Finding the share of Ga replaced by Al for a target Poisson's ratio in GaP (zinc blende)

We look for the share of Ga replaced by Al at which GaP (zinc blende) has a Poisson's ratio of 0.2492. A deviation of up to 0.0006 is accepted. The calculations use PET-MAD-S 1.6 in UPET. The available settings are limited to 0, 25, 50, 75 and 100 %.

At 25 %, the first run gives 0.2431. The result is below the target. A single run gives no direction. So a second run follows at 50 %, and it gives 0.2480. The last step went the right way but not far enough. The next run is at 75 %, further on. It gives 0.2495. This is within the tolerance of the target. The search stops here.

The table below gives each run in turn. The sequence matches the order of the work.

```
share replaced (%)  Poisson's ratio
25                           0.2431
50                           0.2480
75                           0.2495
```